Goal: a density of 2.283 g/cm³ for NaS (P6_3/mmc), within 0.020 g/cm³, by tuning the pressure. Calculations: PBE in VASP 6.6.1. My runs have to be done at one of 0, 2, 4 and 6 GPa.

Starting at 0 GPa, I get 2.022 g/cm³.

The current value is too low, and pressure raises the density. That points me to 4 GPa, which came out at 2.283 g/cm³.

That matches 2.283 g/cm³ within tolerance. Done.